# Share of Ga replaced by In needed for a target lattice parameter c in AlGa3AsP3 (R3m)

At which share of Ga replaced by In does the lattice parameter c of AlGa3AsP3 (R3m) reach 13.3261 Å, within 0.0400 Å? Calculations with PBE in VASP answer this. Values are available at 0, 33.3, 66.7, 83.3 and 100 %. Other settings have no entries.

At 83.3 %, the first run gives 13.7394 Å.

Too high. A single run gives no direction, so we try 100 %. The result is 13.8734 Å.

The last two runs give a linear estimate of about 32 %. The next run is at 33.3 %, the nearest available setting. It gives 13.3160 Å.

This is within the tolerance. The search ends here.